**Strain along [100] under uniaxial stress and the density of MgSiO3 (Cmcm)**

This section determines the strain along [100] under uniaxial stress at which the density of MgSiO3 (Cmcm) reaches 4.169 g/cm³, within 0.006 g/cm³, using HSE06 calculations in VASP 6.6.1. Calculations are available only at the settings -1.2, 0, +1.2 and +2.4 %.

The first run, at 0 %, gives 4.126 g/cm³.
Physical reasoning fixes the next step. The present value is too low, and stretching a crystal usually lowers its density, so the search continues with -1.2 %, giving 4.166 g/cm³.
This satisfies the tolerance, which concludes the search.